# Minimum direct gap across crystals that contain aluminium: looking for a match

Goal: among 12 crystals that contain aluminium, one with a minimum direct gap of 2.989 eV, within 0.100 eV. I run r2SCAN+rVV10 in VASP on the candidates one after the other. All geometries come from an earlier relaxation with PBEsol.

Candidates with their mean atomic mass, known in advance:

| candidate | structure | mean atomic mass (u) |
|---|---|---|
| ScAl3N4 | Cm | 22.7 |
| AlGa3AsP3 | Cm | 50.5 |
| LaAlO3 | Imma | 42.8 |
| Al2GaInSb4 | Pm | 90.7 |
| Al2Ga2InP5 | I-4m2 | 46.3 |
| Al2GaN3 | P6_3mc | 27.6 |
| LuScAl2O6 | P4/mmm | 37.0 |
| AlBN2 | R3m | 16.5 |
| GaAlN2 | P3m1 | 31.2 |
| GaAlSb2 | I-42d | 85.1 |
| AlGaIn2O6 | R3 | 42.2 |
| AlGaSbN3 | Cc | 43.4 |

From what I have seen before for crystals that contain aluminium, the minimum direct gap tends to fall as the mean atomic mass rises. I pick candidates on that basis.

For AlBN2, the first candidate, the result is 4.487 eV. Too high. I moved to AlGaIn2O6, whose mean atomic mass is higher (42.2 u), and got 2.944 eV. That matches 2.989 eV within tolerance, so I have my crystal.